Calculations with r2SCAN, carried out in GPAW 26.7.0, are used to find the strain along [0001] under uniaxial stress at which SiGe (P3m1) has a mean nearest-neighbour distance of 2.401 Å, to within 0.002 Å. At settings other than -2, -1, 0, +1 and +2 %, no runs could be done.

The first run, at 0 %, gives 2.391 Å.

It is known that stretching a crystal usually moves its atoms apart. With the current value too low, the search therefore moves to +1 %, where the result is 2.400 Å. This lies within the tolerance, and the search ends after two runs.